## Screening crystals of space group R3m by minimum optical phonon frequency

Which of 12 crystals of space group R3m has a minimum optical phonon frequency of 87 cm⁻¹, within 2 cm⁻¹? Candidates are calculated one by one with PET-OMat-S+D3(BJ) in UPET. Volume per atom of the candidates, from earlier calculations:

| candidate | volume per atom (Å³) |
|---|---|
| Sb2TeSe2 | 28.1 |
| Mg2PCl | 24.2 |
| GaSbTeSe2 | 25.2 |
| Ga2TeS | 25.7 |
| MgZn4Se4S | 22.6 |
| LuTlPI | 30.2 |
| Y2ScGaN4 | 12.3 |
| Zn2PBr | 23.3 |
| Hf2BrN2Cl | 17.5 |
| InSb3Te3Se3 | 28.6 |
| Y2ScAlN4 | 12.0 |
| Y2ScInN4 | 13.1 |

Among crystals of space group R3m, earlier results link a larger volume per atom to a lower minimum optical phonon frequency in most cases. The search uses this to pick the next candidate.

Starting point LuTlPI, result 52 cm⁻¹. This lies below the target. A crystal with a smaller volume per atom is tried next: MgZn4Se4S, at 22.6 Å³. The result is 33 cm⁻¹. MgZn4Se4S moves away from the target despite its volume per atom. The rule of thumb is only rough. Result too low. Next candidate Y2ScAlN4, volume per atom 12.0 Å³, smaller than before. Result 117 cm⁻¹. Straight-line estimate for volume per atom: 15.8 Å³. Of the remaining crystals, Hf2BrN2Cl (17.5 Å³) comes closest. Result 87 cm⁻¹. This crystal is the one the search was looking for.